Runs with PBE in VASP are used to find the biaxial strain in the (001) plane at which the static permittivity of Li2O (antifluorite) equals 8.0 within 0.1. Calculations are available only at the following settings: 0, +1.2, +2.4 and +3.6 %.

We start at 0 % and obtain 7.6. Starting at an extreme setting gave a value below the target. The remaining candidates therefore all lie on one side, and +2.4 % is tried next. The result is 8.4. A straight line through the last two runs reaches the target at about +1.2 %. The nearest available setting is +1.2 %, which gives 8.0. With this value inside the tolerance, no further runs are needed.